The search seeks, among 10 crystals of space group P3m1, one with an estimated Vickers hardness of 8.61 GPa to within 0.20 GPa, calculating each candidate in turn with MACE-MPA-0 in MACE. Earlier calculations give the following volumes per atom for the candidates.

| candidate | volume per atom (Å³) |
|---|---|
| Al3AsPN | 17.749 |
| AlIn3Sb3N | 29.240 |
| GaIn3As4 | 28.367 |
| In6As3P2N | 26.160 |
| AlIn2SbAs2 | 29.347 |
| AlGa2PN2 | 13.899 |
| GaAlP2 | 20.939 |
| Si3Sn5 | 29.419 |
| Al3GaIn4P8 | 23.581 |
| Al3In3As2N4 | 17.204 |

Candidates are selected according to a trend among crystals of space group P3m1: earlier results show that a larger volume per atom mostly goes with a lower estimated Vickers hardness. AlIn3Sb3N is taken first and gives 0.80 GPa. Since the value is too low, AlGa2PN2 follows, with its smaller volume per atom of 13.899 Å³. The result is 8.54 GPa. The search ends here, as this crystal fulfils the requirement.